Goal: find which of 14 crystals of four elements comes to a minimum direct gap of 2.9 eV, within 0.1 eV. I ran LDA in the unnamed plane-wave code, one candidate after another. The formation energy of each candidate is already known from earlier calculations, and I list it in the table below.

```
candidate           formation energy (eV/atom)
ZnIn2SiO6 (I4/m)                         −1.98
SrCaPb2O6 (I-42m)                        −1.98
HfTl4SnF12 (P-3m1)                       −2.71
ZrSiGe2O8 (Cmm2)                         −2.60
ScAlIn2O6 (Cm)                           −2.63
Li2S3N2O3 (C2)                           −0.68
ZrPtSe2S2 (P2/m)                         −0.91
WMoSe2S2 (P3m1)                          −0.86
Y3GaInN5 (R3m)                           −1.24
Mo2TeSe2S (P3m1)                         −0.68
LaBiS2O (P4/nmm)                         −1.95
CaZr2PbO6 (P4/mmm)                       −3.08
MgZn3Pb2Se6 (P31m)                       −0.54
TaPb2BiO6 (I4/m)                         −1.96
```

In earlier results for crystals of four elements, the minimum direct gap is mostly smaller when the formation energy is higher. This trend guides the choice. First candidate: LaBiS2O, with 0.8 eV. To bring the value up I chose CaZr2PbO6, with a lower formation energy (−3.08 eV/atom). It gives 2.9 eV. That is close enough to 2.9 eV, so the search ends with this crystal.